This example searches among 10 crystals of three elements. The goal is a minimum direct gap of 3.506 eV, within 0.100 eV. Each run calculates one candidate with HSE06@PBE in GPAW 26.7.0. The atomic positions and cells had already been relaxed with PBEsol. For every candidate we already know the mean atomic mass. The table gives it.

| candidate | structure | mean atomic mass (u) |
|---|---|---|
| ZrHfS4 | I4_1/a | 66.3 |
| TaAlO4 | C2/m | 45.3 |
| Al2PbS4 | Cccm | 55.6 |
| SrCaSn | Pnma | 82.1 |
| ZrSi3O8 | C2/m | 25.3 |
| Zr3Si3N8 | P-6 | 33.6 |
| LuTaO4 | P-4m2 | 70.0 |
| Al4Sb3P | P-43m | 63.0 |
| AlBiO3 | P6_3/mmc | 56.8 |
| RbYS2 | R-3m | 59.6 |

To choose, we look at earlier results for crystals of three elements. There, a smaller minimum direct gap mostly goes with a higher mean atomic mass.

The first candidate is ZrHfS4. Its minimum direct gap comes out as 2.193 eV. Too low. We move to a lower mean atomic mass and choose Al2PbS4 (55.6 u). This gives 3.518 eV. This matches the target of 3.506 eV, so this crystal is the answer.